Finding a crystal with a set formation energy among crystals that contain vanadium

In this section I try to find which of 11 crystals that contain vanadium has a formation energy of -2.35 eV/atom to within 0.09 eV/atom, calculating the formation energy of one candidate after another with PBEsol in Quantum ESPRESSO 7.5. Each candidate is listed below together with its mean atomic mass, which was known in advance.

```
candidate	structure	mean atomic mass (u)
HfVGe2	P4/mmm	94
HfTiVWO8	Pm	49
VZn3	Cu3Au type	62
V6FePt	Pm-3	70
V2Se5	I4/mmm	71
TiV3W8	P-4m2	139
VBe2BO6	R3	18
V3MoO8	P2/m	31
Ta2V2CN3	C2/m	65
VMnAs2	P-3m1	64
Nb2VN3	I4/mmm	46
```

Since earlier results for crystals that contain vanadium show that a higher mean atomic mass generally comes with a higher formation energy, this was used as a guide in the search.

The first calculation was done for V2Se5, and the result is -0.16 eV/atom. As this is too high, a crystal with a lower mean atomic mass was needed, so VBe2BO6 (mean atomic mass of 18 u) came next and gave -2.39 eV/atom. Since this result lies within the tolerance, this crystal is the one being looked for, and the search was complete after two runs.